This entry seeks the pressure at which Al2Co (P-3m1) has a minimum optical phonon frequency of 165.65 cm⁻¹. A deviation of 1.00 cm⁻¹ is accepted. The runs use MACE-MPA-0 in MACE 0.3.16. The permitted settings are 0, 2, 4 and 8 GPa. Runs at other settings are not possible.

The search starts at 0 GPa. The value there is 157.01 cm⁻¹. The first setting tried was the outermost one available. The value it produced was too low. Only one direction is left open. The next run uses 4 GPa and returns 172.31 cm⁻¹.

A straight line through the two latest points reaches the target at roughly 2.3 GPa. The setting 2 GPa comes closest. The run there gives 164.95 cm⁻¹. This is close enough to the target. No further runs are needed.